Out of 10 point defects in crystals that contain arsenic, which one has a change in volume per atom of 4.589 % within 0.100 %? Candidates are calculated one at a time with GFN1-xTB in tblite to answer this. Here are the values of distance to the site's neighbours for the candidates, all from earlier calculations:

| candidate | crystal structure | defect | mean distance to neighbours (Å) |
|---|---|---|---|
| AlGa2As3 | Cm | 12.5% Zn, −1.6% biaxial strain in the (10-10) plane | 2.521 |
| B4AsN3 | P3m1 | 8.33% C | 1.634 |
| AlGa2As2P | Pm | Te-doped, cell of 24 atoms | 2.703 |
| Al3AsP2 | Imm2 | 11.1% S | 2.427 |
| In3AsP2 | P3m1 | 8.33% Zn | 2.525 |
| Al3As2P | I-4m2 | Ge-doped, cell of 30 atoms | 2.577 |
| InAs | I-4m2 | 12.5% S, −1% biaxial strain in the (001) plane | 2.603 |
| Al2AsP | Cm | 16.7% Sn | 2.546 |
| In2AsP | P-4m2 | S-doped, cell of 32 atoms | 2.606 |
| In6As5P | Pm | Se-doped, cell of 24 atoms | 2.693 |

Among point defects in crystals that contain arsenic, earlier results indicate that a larger distance to the site's neighbours usually goes with a larger change in volume per atom. That trend is used to guide the search.

The search begins with InAs with 12.5% S, for which the change in volume per atom is 0.554 %. The result is too low, so a crystal whose distance to the site's neighbours is larger comes next. That is Te-doped AlGa2As2P (2.703 Å), which gives 4.552 %. The result for Te-doped AlGa2As2P is 4.552 %, close enough to 4.589 %, so the search stops there after two runs.